The aim is to find the strain along [100] under uniaxial stress at which Nb6C5 (C2/m) has a density of 7.519 g/cm³, within 0.010 g/cm³. Method: PBE in VASP. The search is limited to -2.4, -1.2, 0, +1.2 and +2.4 %, as runs at other settings are not possible.

First run: 0 %, result 7.616 g/cm³. The value so far is too high. Since stretching a crystal usually lowers its density, the next setting is +2.4 %. It gives 7.516 g/cm³.

That result is close enough to 7.519 g/cm³. The search stops after two runs. An interpolation between the runs gives about +2.33 % for exactly 7.519 g/cm³.